Which of 9 crystals that contain gallium has a volume per atom of 27.002 Å³, within 0.500 Å³? The volume per atom is computed one candidate at a time with PBEsol in VASP 6.6.1. Candidates and their known mean atomic mass:

| candidate | mean atomic mass (u) |
|---|---|
| Ga5Sb2As3 (R3m) | 81.7 |
| AlGaIn2SbP3 (Pmm2) | 67.6 |
| GaSbTe2S (Imm2) | 95.7 |
| GaIn2BiP2 (P3m1) | 95.0 |
| Al2Ga4SbAs4P (C2) | 65.4 |
| LuGa2InO6 (Cm) | 52.5 |
| GaFeP2O6 (R3m) | 28.4 |
| GaInP2 (Amm2) | 61.6 |
| Y2ScGaN4 (P-42m) | 43.6 |

Going by past results for crystals that contain gallium, those with a higher mean atomic mass mostly show a larger volume per atom, and the candidate is chosen accordingly.

GaInP2 goes first and gives a volume per atom of 22.647 Å³. Fell short. Next, AlGaIn2SbP3, whose mean atomic mass is higher at 67.6 u, gives 24.688 Å³. A straight line through the last two results puts the target at a mean atomic mass of about 74.4 u. Closest among those left is Ga5Sb2As3 (81.7 u), which gives 25.024 Å³. Too low. A higher mean atomic mass should help, so the next candidate is GaIn2BiP2, with a mean atomic mass of 95.0 u. It gives 27.278 Å³. So the answer is GaIn2BiP2, with 27.278 Å³ for a target of 27.002 Å³, found in four runs.